Which of 10 films that contain germanium has an ionisation energy of 4.935 eV, to within 0.100 eV? The ionisation energy is calculated for one candidate at a time, with MS2 in VASP. Structural relaxation was done beforehand, with PBE. For each candidate the band gap is known from earlier work, and the values are shown below.

```
candidate        crystal structure             film  band gap (eV)
Ge3TeSeS(010)                   Cm           10.0 Å           0.75
GeSnO4(100)                P-42_1m            9.3 Å           1.80
Ge2N2O(010)                 Cmc2_1           11.7 Å           1.95
Ge2TeS(010)                     Cm            4.0 Å           1.17
SiGeO4(010)               P2_12_12            9.4 Å           3.50
GeTe(11-20)                    R3m           12.7 Å           0.68
GeSnTeSe(11-20)                R3m            6.3 Å           0.53
Mg4SiGe(11-20)                R-3m            9.0 Å           0.77
Si2GeN4(010)                P2_1/m            7.5 Å           1.11
Si4GeSn(100)                  Imm2  6.0 Å, H-capped           1.53
```

Earlier results for films that contain germanium show that those with a larger band gap mostly have a higher ionisation energy, and we use this to guide the choice.

The first candidate is Si2GeN4(010), whose ionisation energy comes out at 5.954 eV. Since the value is too high, we try GeSnTeSe(11-20), whose band gap is smaller at 0.53 eV. The result is 4.797 eV. A linear estimate from the last two results suggests a band gap of about 0.60 eV. Among those left, GeTe(11-20) is nearest, with 0.68 eV. Its result is 4.886 eV. As this falls within the tolerance, the search ends with this crystal, after three runs in total.